We look for the biaxial strain in the (0001) plane at which WTeSe (P-6m2) has a minimum direct gap of 0.43 eV, within 0.02 eV, using r2SCAN+D3(BJ) calculations in the unnamed plane-wave code. Calculations are available only at the following settings: -1.5, -0.75, 0, +0.75 and +1.5 %.

The first run, at 0 %, gives 0.62 eV. The result exceeds the target. A second run at -0.75 %, needed to find the direction, yields 0.72 eV. The last two runs, joined by a straight line, point to about +1.43 %. The run at +1.5 %, the nearest setting, gives 0.43 eV. That falls within the tolerance, which ends the search. It took three runs in total.